Goal: find one of 9 crystals of space group I4/mmm with a volume per atom of 16.9 Å³, within 0.5 Å³. Candidates are calculated one by one with RPBE+D4 in VASP 6.6.1.

Each candidate's mean atomic mass is already known. It is listed below.

```
candidate	mean atomic mass (u)
In	114.82
MoSi2	50.71
Ga	69.72
Sb	121.76
I	126.90
Sn	118.71
TiAl3	32.20
WSi2	80.00
Cu	63.55
```

The choice follows a trend seen in earlier results for crystals of space group I4/mmm. When the mean atomic mass is higher, the volume per atom is mostly larger too.

Candidate 1 is MoSi2, with a result of 13.0 Å³.

The result is below the target. Next is Ga, whose mean atomic mass is higher, at 69.72 u. It gives 17.0 Å³.

This crystal is the match. The search took two runs.